The target is a shear modulus of 31 GPa, within 2 GPa. The candidates are 9 crystals that contain oxygen. Each is calculated in turn with HSE06+D3(BJ) in the unnamed code. The mean nearest-neighbour distances below are taken from earlier calculations, one per candidate.

| candidate | structure | mean nearest-neighbour distance (Å) |
|---|---|---|
| Nb2O5 | C2/m | 1.8398 |
| SeCO | R3m | 1.3339 |
| TeCO | R3m | 1.4069 |
| V2O5 | P-1 | 1.6455 |
| PH2C8OF3 | P-1 | 1.2981 |
| CSO | R3m | 1.2866 |
| PH13C16O2 | P-1 | 1.1834 |
| NiO2 | P6_3mc | 1.8400 |
| AlGa2InO6 | Cm | 1.8645 |

The choice rests on earlier results for crystals that contain oxygen. There, a larger mean nearest-neighbour distance mostly comes with a higher shear modulus.

The first calculation is for NiO2. It yields 54 GPa. The result lies above the target. So we move to a smaller mean nearest-neighbour distance. V2O5, with 1.6455 Å, gives 30 GPa. This matches the target of 31 GPa. The crystal sought is found after two runs.